We have been determining, by calculation with PBE in GPAW, which strain along [0001] under uniaxial stress gives Al2In3BN6 (P31m) a minimum direct gap of 0.724 eV to within 0.007 eV. The set of settings we were able to run comprises -0.5, 0, +0.5 and +1 % and nothing else.

We began at 0 % and obtained 0.769 eV. The result lay too high. To learn which way to move, we ran a second calculation at +1 %, giving 0.670 eV.

Drawing a straight line through the two most recent results puts the target near +0.45 %. We therefore chose +0.5 %, which is as close as the settings allow, and found 0.721 eV. Since this is within the tolerance, the search was complete.